We seek the share of Cd replaced by Zn at which CdSe (wurtzite) has a lattice parameter b of 7.2046 Å (tolerance 0.0300 Å). The lattice parameter b is calculated with Stillinger-Weber, using LAMMPS 22 Jul 2025. The runs are restricted to 0, 25, 50, 75 and 100 %, and no other settings are available.

Run 1 at 25 %: 7.2903 Å. Since the result exceeds the target and one run gives no direction, we next try 50 % and obtain 7.1553 Å. Neither 25 % nor 50 % gives a result within the tolerance, although the target of 7.2046 Å lies between them and no setting exists in between. The closest result is that of 50 %, namely 7.1553 Å. A straight line through the two results meets the target at about 41 %.